**Search over pressure for a target lattice parameter a in ZrMoS4 (Cmmm)**

Using VASP 6.6.1 with r2SCAN, we look for the pressure at which the lattice parameter a of ZrMoS4 (Cmmm) comes to 8.47 Å, to within 0.01 Å. Runs are possible only at 0, 1, 2 and 3 GPa.

At 0 GPa, the first run gives 8.50 Å.

Next is 2 GPa, chosen because pressure usually shortens the lattice parameters and the value so far is too high. It gives 8.45 Å.

By a linear estimate, the target lies at about 1.2 GPa. Running at the nearest setting, 1 GPa, yields 8.47 Å.

This falls within the tolerance, so the search for 8.47 Å ends with three runs.